Finding the pressure that gives Pt3Sn (Cu3Au type) the wanted volume per atom

For Pt3Sn (Cu3Au type), we look for the pressure at which the volume per atom comes to 16.238 Å³, allowing 0.020 Å³ either way. We use r2SCAN in GPAW for each calculation. For this question, the runs are limited to 0, 2, 4 and 6 GPa. Other settings cannot be computed here.

We start at 0 GPa and get 16.387 Å³. So far the value is too high. Here some physics helps: pressure lowers the volume per atom. Following that, we try 2 GPa and get 16.241 Å³. We have hit the target of 16.238 Å³ closely enough, so no more runs are needed. In total the search took two runs.